Which of 13 crystals that contain tellurium has a Debye temperature of 124 K, within 4 K? We calculated the Debye temperature with r2SCAN in the unnamed plane-wave code, one candidate at a time. We list below the volume per atom of each candidate. The values come from earlier calculations.

| candidate | structure | volume per atom (Å³) |
|---|---|---|
| Ag2HgSiTe4 | I-42m | 31.605 |
| Hg3TeS2 | P3m1 | 29.039 |
| K2AlInTe4 | I-42m | 34.044 |
| Th4As3PTe4 | I-42m | 27.416 |
| CdHg3Te4 | P-43m | 35.462 |
| In2Cu2Te3S | C2 | 27.797 |
| ReTeS | F-43m | 21.697 |
| ZnTe | rock salt | 23.502 |
| Mg2TeSe | R3m | 29.885 |
| GaInCdTe4 | I-4 | 34.288 |
| GaAg2BTe4 | I-4 | 27.454 |
| Pb4TeSe3 | R3m | 31.428 |
| Cu2SiTe3 | Imm2 | 26.028 |

We guided the choice by a trend seen in earlier results for crystals that contain tellurium. Those with a larger volume per atom mostly show a lower Debye temperature.

1. The first candidate is Th4As3PTe4. Its Debye temperature is 231 K.
2. To lower the result, we chose CdHg3Te4, whose volume per atom is larger (35.462 Å³). This gives 126 K.

Its value matches 124 K within the tolerance, so this crystal is the one we looked for.